The mean nearest-neighbour distance of CsAu (CsCl type) is to be brought to 3.546 Å, within 0.020 Å, by choosing the pressure. PET-OMat-S+D3(BJ) calculations in UPET are used. The possible settings are 0, 2, 4 and 8 GPa. Values between them were not calculated.

The first run, at 4 GPa, gives 3.452 Å. So far the value was too low. The search moved to 2 GPa because pressure usually brings the atoms closer together. This run gave 3.538 Å. The result lies within the tolerance. No further runs were needed.